To find the strain along [001] under uniaxial stress that brings the volume per atom of Co4Si3Ge (P2_1) to 11.254 Å³ within 0.004 Å³, runs with PET-OMat-S in UPET are made at several settings. Runs could be performed at 0, +0.5, +1 and +1.5 % and at no other settings.

To begin with, a run at +0.5 % gives 11.282 Å³.

Here the value was too high, and stretching a crystal usually gives it more volume. The next setting chosen on that basis was 0 %, giving 11.255 Å³. That result is within the tolerance, and no further runs were needed.